There are 8 candidates, all of them crystals that contain scandium. We want one with a degree of spin polarisation near the Fermi level of 57.7 %, accurate to 2.0 %. The calculations use r2SCAN, run in the unnamed code. All crystal structures had been optimized with PBE before the calculations. Each candidate's mean atomic mass is given below. These values are known before the search begins.

| candidate | structure | mean atomic mass (u) |
|---|---|---|
| Sc2Co2N3Cl3 | P-6m2 | 35.61 |
| Sc2Ni2I3N3 | P-6m2 | 63.00 |
| ScMnO3 | R-3c | 29.58 |
| Sc2V2SiGe | P4mm | 48.75 |
| ScFeGe | P-62m | 57.81 |
| ScZr2V | Pmm2 | 69.59 |
| Sc2Fe2N3Cl3 | P-6m2 | 35.00 |
| ScHf2V | Pmm2 | 113.22 |

Earlier results give us a guide for crystals that contain scandium. In them, the mean atomic mass and the degree of spin polarisation near the Fermi level mostly move in opposite directions. So a higher mean atomic mass points to a lower degree of spin polarisation near the Fermi level.

Step 1: calculate ScFeGe. The result is 18.2 %. This is too low. So we choose a crystal with a lower mean atomic mass: Sc2Fe2N3Cl3, with 35.00 u. It gives 58.4 %. The result agrees with the target 57.7 % within the tolerance. The search ends with this crystal after two runs.